This section seeks the strain along [110] under uniaxial stress at which GeO2 (rutile) attains a density of 5.88 g/cm³, to within 0.01 g/cm³, using PET-OMat-S as implemented in UPET. Calculations are available only at -2, -1, 0, +1 and +2 %, so the answer can be given only in terms of these settings.

A first calculation at 0 % gives a value of 5.93 g/cm³. The present value is too high. Given that stretching a crystal usually lowers its density, the appropriate step is towards +1 %, and the run at that setting returned 5.88 g/cm³. No further calculation is required, as this result already lies within the tolerance.